The density of Fe5Ni3Pt2 (P2/m) was calculated with VASP at the PBEsol level for several values of the pressure, until a value of 12.199 g/cm³ was reached within 0.030 g/cm³. Only the settings 0, 4, 8 and 12 GPa could be sampled in the calculations.

At 0 GPa, a value of 11.786 g/cm³ was obtained. The value obtained so far was too low. Since pressure raises the density, the search moved to 4 GPa, which gave 11.993 g/cm³. Linear estimation from the last two runs gives approximately 8.0 GPa. The calculation was therefore performed at 8 GPa, the nearest setting available, and gave 12.188 g/cm³. Agreement within the tolerance was thereby reached after three runs, and the search was ended.